Screening films with (010) faces for a target ionisation energy

Aim: find which of 11 films with (010) faces has an ionisation energy of 3.4 eV, within 0.1 eV. The ionisation energy is calculated with PBE+rVV10L in VASP, one candidate at a time. These calculations start from structures relaxed with another method, PBEsol. Earlier calculations give the band gap of each candidate. The table lists them.

| candidate | crystal structure | film | band gap (eV) |
|---|---|---|---|
| AlGa2As3(010) | Imm2 | 18.1 Å | 0.827 |
| ScAlIn2N4(010) | – | 8 Å, N at the surface | 1.167 |
| YIn2N3(010) | Immm | 7.2 Å | 0.403 |
| ZrHfO4(010) | Pc | 15.1 Å | 3.485 |
| SnPb5Se6(010) | C2/m | 12.9 Å | 0.542 |
| Ca2SnO4(010) | Pbam | 9.7 Å | 2.685 |
| PbF2(010) | Pnma | 7.7 Å | 4.346 |
| AlGaInAs3(010) | Imm2 | 8.2 Å | 0.963 |
| Ge2Sb2Te5(010) | Cm | 6.0 Å | 0.509 |
| RbYCdAs2(010) | Cmc2_1 | 7.5 Å | 0.364 |
| Sc5Al5In10Sb4N16(010) | – | 8 Å, Sb at the surface | 0.909 |

The choice uses a trend seen before in films with (010) faces. Crystals of this kind with a larger band gap mostly have a higher ionisation energy.

Run 1 is for AlGaInAs3(010). It gives 5.0 eV.

This is too high. The next choice is RbYCdAs2(010), whose band gap is smaller, at 0.364 eV. It gives 3.4 eV.

This crystal meets the target. The search is complete.